To find a density of states near the Fermi level of 0.85 states/eV per atom within 0.02 states/eV per atom among 9 films with (010) faces, candidates are calculated one at a time with PBE in VASP 6.6.1.

The table lists the mean nearest-neighbour distance of each candidate from previous calculations.

```
candidate        crystal structure                     film  mean nearest-neighbour distance (Å)
TiMoGe2(010)                 P-6m2                    7.6 Å                                2.583
HfTaSi(010)                   Amm2                    7.1 Å                                2.673
NiPtGe2(010)                P2_1/m                    3.6 Å                                2.450
Ba4Al2SbAs(010)                  –  10 Å, As at the surface                                3.092
PdSi(010)                     Pnma                    8.7 Å                                2.410
HfTi2TaSi4(010)                  –  10 Å, Ta at the surface                                2.502
BaSrMg2(010)                     –   8 Å, Ba at the surface                                3.290
PtIrSi2(010)                P2_1/m                    7.2 Å                                2.358
VNiPt(010)                    Imm2                    9.1 Å                                2.528
```

For films with (010) faces, earlier results indicate that the density of states near the Fermi level is mostly higher where the mean nearest-neighbour distance is larger. This guides the choice.

We start with Ba4Al2SbAs(010), whose density of states near the Fermi level comes out as 0.90 states/eV per atom. The value exceeds the target, so HfTaSi(010), with a smaller mean nearest-neighbour distance of 2.673 Å, comes next and gives 0.86 states/eV per atom. This result is within tolerance of the target, so this is the crystal sought.